The question is which of 11 crystals that contain niobium has a shear modulus of 123.2 GPa, within 7.0 GPa. The shear modulus is calculated with PET-OMat-S in UPET, one candidate at a time.

For reference, the table gives the formation energy of all candidates. The numbers are from earlier calculations.

| candidate | structure | formation energy (eV/atom) |
|---|---|---|
| Ta2NbN3 | P-6m2 | -0.953 |
| Nb4CrN5 | I4/mmm | -0.856 |
| ZrNb3N4 | Pmm2 | -1.238 |
| NbV2Al | Ama2 | -0.121 |
| TiNbVN3 | P-6m2 | -1.260 |
| TaNbWSi6 | I4mm | -0.387 |
| NbMnAs2 | P-3m1 | -0.405 |
| Nb8Ru | I4/mmm | -0.107 |
| TaNb | P4/nmm | 0.000 |
| NbWSi4 | Cmmm | -0.387 |
| NbVN2 | Imm2 | -1.136 |

The choice of candidate relies on earlier results for crystals that contain niobium. In those results, the shear modulus is mostly lower where the formation energy is higher.

The first crystal tried is Ta2NbN3, with a shear modulus of 179.3 GPa. This is too high. So a crystal with a higher formation energy is next: NbMnAs2, with -0.405 eV/atom. It gives 71.2 GPa. The result is below the target. The next candidate should have a lower formation energy. That is Nb4CrN5, at -0.856 eV/atom, which gives 118.3 GPa. The result is within the tolerance of the target. This crystal is the answer, found after three runs.